To establish the share of Ge replaced by C that gives Si3Ge5Sn2 (C2) a distance to the site's neighbours of 2.559 Å, within 0.020 Å, a series of PET-OMat-S calculations is run in UPET 0.3.1. Calculations are available only at 0, 6.67, 10 and 20 %.

The search begins at 10 %, where the result is 2.132 Å. The value is too low, and one run alone does not indicate the direction of change. A second run at 20 % is therefore made, giving 2.099 Å.

Since the previous step took the result further from the target, a setting on the other side is tried next. At 6.67 %, the result is 2.143 Å. Since the previous step went the right way but fell short, the next setting lies further on, at 0 %. It gives 2.546 Å. With this result inside the tolerance, the search is complete after four runs.